Here's the question. At what pressure does the volume per atom of AlGa2P3 (Cm) reach 19.503 Å³, within 0.040 Å³? We answer it with r2SCAN calculations in VASP. We can't pick any setting we like. We can run at 0, 1, 2, 3 and 4 GPa, and only there.

Let's begin at 0 GPa. We get 20.328 Å³.
Our value is too high. Because pressure lowers the volume per atom, the next step is 2 GPa. It gives 19.896 Å³.
Draw a straight line through the last two runs. It hits the target at about 3.8 GPa. The nearest setting we can use is 4 GPa. There we get 19.507 Å³.
That is inside the tolerance. We end the search after three runs.